We looked for a band gap of 3.661 eV, within 0.100 eV, among 16 crystals of space group I-42m. One candidate at a time was calculated with LDA in GPAW.

The following table reports, for each candidate, the volume per atom obtained in earlier calculations.

| candidate | volume per atom (Å³) |
|---|---|
| AlIn3As4 | 25.889 |
| Na2SrGeS4 | 22.564 |
| ZnCu2GeTe4 | 25.606 |
| BaCaTi2O6 | 11.613 |
| KNb2BiO6 | 12.366 |
| ZnCu2GeSe4 | 20.747 |
| NaAg2BiS4 | 24.410 |
| LuScAl2O6 | 9.319 |
| LaYGa2O6 | 11.135 |
| Ga4GeSb2Se | 25.396 |
| Cu3AsSe4 | 20.413 |
| Al3InP4 | 21.080 |
| Mg2AlCuSe4 | 22.906 |
| AlGa3P4 | 20.081 |
| KLaZr2O6 | 13.213 |
| ZnCu2GeS4 | 17.674 |

Among crystals of space group I-42m, a larger volume per atom mostly goes with a smaller band gap, according to earlier results. We use this to guide the search.

The first calculation, for Na2SrGeS4, gave 2.330 eV. To raise the result, the next candidate needed a smaller volume per atom. AlGa3P4, with 20.081 Å³, gave 1.468 eV. For AlGa3P4, the result went in the wrong direction. The volume per atom alone therefore does not settle the outcome. With the result below the target, we turned to LaYGa2O6, whose volume per atom of 11.135 Å³ is smaller. It yielded 3.648 eV. It is therefore the crystal that was looked for. The search required three runs.